Calculations with PBE in the unnamed code, done for one candidate at a time, are used to find which of 12 crystals of two elements has a volume per atom of 15.8 Å³, within 1.0 Å³. Already available for all candidates is the mean atomic mass, listed here.

```
candidate  structure  mean atomic mass (u)
Sc2W          P6/mmm                 91.25
Ni3Cu2        I4/mmm                 60.63
MoAs3         I4/mmm                 80.18
K3Rh        P6_3/mmc                 55.05
CaB6            R-3m                 14.99
AuBi5            P-1                206.98
AlNi2           Cmcm                 48.12
Al5Cu          P-62m                 33.08
Ga3Cl         P4/mmm                 61.15
Sn3P4           Cmmm                 68.58
HgTe          P6_3mc                164.09
CoBi       rock salt                133.96
```

Since earlier results for crystals of two elements show a larger volume per atom mostly where the mean atomic mass is higher, the candidates are chosen with this in mind.

The first candidate is Sc2W, with a volume per atom of 20.1 Å³.

Too high. Moving to a lower mean atomic mass, the next choice is Sn3P4 (68.58 u), which yields 27.4 Å³.

With Sn3P4, the result moved away from the target, so factors other than the mean atomic mass play a part. The search goes on. For CaB6, chosen for its lower mean atomic mass of 14.99 u after a result that was too high, the calculation gives 14.3 Å³.

From a linear estimate through the last two results, the target lies near a mean atomic mass of 21.13 u. The closest remaining candidate is Al5Cu, at 33.08 u, which gives 15.7 Å³.

That is close enough to 15.8 Å³, so the search stops after four runs.